You want to know which of 11 crystals that contain lithium comes to a longitudinal speed of sound of 5.2 km/s, give or take 0.2 km/s. I work through them one at a time with LDA in SIESTA 5.4.2. From earlier calculations, the candidates have the following values of mean nearest-neighbour distance.

```
candidate,structure,mean nearest-neighbour distance (Å)
NaLi5P2,P3m1,2.494
NaLi2Pb,Heusler,2.958
LiCuBrCl,Pm,2.318
Li2O,antifluorite,1.959
LiSc2Co,Heusler,2.704
LiNbO3,P4/mbm,2.035
LiTaO3,R3c,1.929
LiAgGeN2,P-4m2,2.014
Na7LiS4,P-43m,2.716
LiTaNbAgO6,R3,1.972
LiAlGe,half-Heusler,2.563
```

Among crystals that contain lithium, a larger mean nearest-neighbour distance mostly goes with a lower longitudinal speed of sound, according to earlier results. That guides which candidate I try. First comes NaLi2Pb. Its longitudinal speed of sound is 3.2 km/s. The result falls short, so a crystal with a smaller mean nearest-neighbour distance comes next. For LiAlGe (2.563 Å) I get 6.4 km/s. A straight line through the last two results puts the target at a mean nearest-neighbour distance of about 2.711 Å. Of the crystals left, Na7LiS4 comes nearest (2.716 Å), and it gives 5.5 km/s. The search stops here. Going by the results and the rule that guides the search, the crystal we want has a mean nearest-neighbour distance from 2.716 Å to 2.958 Å. No remaining candidate falls there, and the nearest value I find is 5.5 km/s, for Na7LiS4.